Lattice parameter b of ZrTiSe4 (single layer) as a function of share of Se replaced by Te

The task is to find the share of Se replaced by Te at which the lattice parameter b of ZrTiSe4 (single layer) reaches 6.3546 Å, within 0.0200 Å. PET-OMat-S calculations in UPET provide the answer. We can run calculations only at 0, 37.5, 62.5, 87.5 and 100 %.

Starting at 37.5 %, the result is 6.4741 Å.

The value exceeds the target. A single run gives no direction, so we try 0 % next and get 6.3603 Å.

The result lies within the tolerance, which ends the search after two runs.